This section seeks the biaxial strain in the (100) plane at which WMoAs2P2 (Cm) attains a mean nearest-neighbour distance of 2.3621 Å, to within 0.0010 Å, using PET-OMAD-S as implemented in UPET. Calculations are available only at -1, 0, +1 and +2 %, so the answer can be given only in terms of these settings.

The first run, at -1 %, gives 2.3511 Å.

It is established that stretching a crystal usually moves its atoms apart. As the value found up to this point is too low, the search continued at 0 %, where the calculation gave 2.3622 Å. Since this agrees with the target of 2.3621 Å within the tolerance, no further runs are needed.